**Target minimum direct gap for LiTaO3 (R-3c), varying the pressure**

The question is at which pressure the minimum direct gap of LiTaO3 (R-3c) comes to 4.006 eV, within 0.008 eV. It is settled by r2SCAN calculations run in the unnamed plane-wave code. The settings open to us are limited to 0, 4, 8, 12 and 16 GPa.

A first calculation at 0 GPa yields 3.837 eV. Result too low at the extreme setting used first. Only one side is left to try, starting with 8 GPa: 3.936 eV. Drawing a straight line through the last two results puts the target near 13.7 GPa. Next run at 12 GPa, the nearest available, gives 3.980 eV. A linear estimate from the last two runs points to about 14.4 GPa. The closest available setting, 16 GPa, gives 4.021 eV. The target of 4.006 eV is bracketed by 12 GPa and 16 GPa, adjacent settings whose results both fall outside the tolerance. The nearer one is 16 GPa (4.021 eV). By straight-line interpolation the target would be reached at about 14.5 GPa.